### Finding a crystal with the wanted band gap among films that contain barium

Among 13 films that contain barium, we want one whose band gap comes to 0.744 eV, within 0.100 eV. Calculations run one candidate at a time with PBEsol in VASP 6.6.1. From earlier calculations, the mean nearest-neighbour distance is already known for every candidate:

| candidate | crystal structure | film | mean nearest-neighbour distance (Å) |
|---|---|---|---|
| Ba2PbAs2(100) | Cmc2_1 | 6.7 Å | 2.931 |
| BaTaS3(10-10) | P6_3/mmc | 17.7 Å | 2.630 |
| Ba4Sr(100) | – | 11 Å, Ba at the surface | 4.136 |
| BaO(001) | rock salt | 16.8 Å | 2.633 |
| Ba2BiSb2(001) | Immm | 15.0 Å | 3.298 |
| BaRu2SbAs(101) | – | 8 Å, Sb at the surface | 2.610 |
| BaMg2(10-10) | P6_3/mmc | 5.7 Å | 3.264 |
| BaSrZr2O6(100) | I-42m | 5.8 Å | 2.102 |
| BaAg2SnS4(010) | I222 | 10.7 Å | 2.494 |
| BaLaHfBiO6(001) | – | 9 Å, Bi at the surface | 2.160 |
| BaPbTe2(110) | – | 10 Å, Pb at the surface | 3.203 |
| BaAgAs(11-20) | P6_3/mmc | 4.6 Å | 2.750 |
| BaPtSb(11-20) | P-6m2 | 9.1 Å | 2.833 |

Among films that contain barium, a larger mean nearest-neighbour distance has mostly gone with a smaller band gap in earlier results. We use that to guide the choice.

1. We start with BaSrZr2O6(100), which gives a band gap of 3.733 eV.
2. Being too high, this points towards a larger mean nearest-neighbour distance. The candidate Ba2BiSb2(001), with a mean nearest-neighbour distance of 3.298 Å, gives 0.000 eV.
3. The linear estimate from the last two results is a mean nearest-neighbour distance of about 3.060 Å. We take Ba2PbAs2(100), at 2.931 Å the nearest one left, and get 0.432 eV.
4. From a straight line through the last two results, the target lies at a mean nearest-neighbour distance of about 2.666 Å. The best match left is BaO(001), with 2.633 Å, and it gives 1.977 eV.
5. Drawing a straight line through the last two points, the target should sit at a mean nearest-neighbour distance near 2.871 Å. The closest remaining candidate is BaPtSb(11-20) at 2.833 Å, which gives 0.000 eV.
6. A linear estimate based on the last two results gives a mean nearest-neighbour distance of roughly 2.758 Å. Among those left, BaAgAs(11-20) is closest at 2.750 Å. Its result is 0.799 eV.

This is the crystal we were looking for, so the search stops here.